Aim: to find which of 10 crystals that contain lithium has a density of 4.59 g/cm³, within 0.09 g/cm³. The density is calculated with PBE in VASP, one candidate at a time. Known mean atomic mass of the candidates:

| candidate | structure | mean atomic mass (u) |
|---|---|---|
| Li5AuCl6 | R3 | 37 |
| LiMgP | Pnma | 21 |
| Li4Al3GaO8 | C2 | 19 |
| K5LiF6 | P-3m1 | 26 |
| Li2AgAs | Cmcm | 49 |
| Li6FeCl8 | Fm-3m | 25 |
| LiOsPb2O6 | Fm-3m | 71 |
| Li2VCo3O8 | R-3m | 26 |
| Li8RhO6 | P6_3cm | 17 |
| LiMn2S4 | spinel | 35 |

Earlier work on crystals that contain lithium shows that a higher mean atomic mass is mostly found together with a higher density, and this is used to direct the search.

The calculation of LiMgP, as first candidate, yields 2.17 g/cm³. Too low. Moving to a higher mean atomic mass, the search takes LiMn2S4, whose mean atomic mass is 35 u, and obtains 3.41 g/cm³. On a linear estimate the target corresponds to a mean atomic mass of about 48 u. Among those left, Li2AgAs lies closest with 49 u. Its result is 4.55 g/cm³. This crystal is therefore the one sought, and no further candidates are examined.